The mean nearest-neighbour distance of 12 crystals of three elements is calculated one by one with rev-vdW-DF2 in VASP until one comes to 2.4294 Å within 0.0400 Å.

For every candidate the mean atomic mass is available beforehand:

| candidate | structure | mean atomic mass (u) |
|---|---|---|
| NbCrN | P4/nmm | 52.97 |
| Ga2SeS | C2/m | 62.62 |
| ReSeS | P6_3mc | 99.08 |
| CdSnO2 | Cmc2_1 | 65.78 |
| W3Se4O5 | Amm2 | 78.95 |
| Sn2SeS3 | C2/m | 68.76 |
| WTeS | P-3m1 | 114.50 |
| AlH2N | P3m1 | 10.75 |
| WMo2Se6 | P3m1 | 94.40 |
| ScB3N4 | Pmm2 | 16.68 |
| HfPdS4 | P2/m | 68.86 |
| RuBiO3 | P4mm | 71.61 |

Within crystals of three elements, earlier data link a higher mean atomic mass with a larger mean nearest-neighbour distance in most cases. This guides the choice, and the rule is not applied beyond crystals of three elements. Starting with NbCrN, the calculated mean nearest-neighbour distance is 2.0742 Å. The result falls short of the target. Next is W3Se4O5, whose mean atomic mass is higher at 78.95 u, and it gives 2.0296 Å. The result for W3Se4O5 moved away from the target, against the rule of thumb, so the mean atomic mass is not all that counts. The search continues. The next candidate, WTeS, has a higher mean atomic mass of 114.50 u and gives 2.5320 Å. A linear estimate through the last two points gives a mean atomic mass of about 107.24 u, so ReSeS, at 99.08 u, is next. It yields 2.4478 Å. With 2.4478 Å, ReSeS meets the target of 2.4294 Å.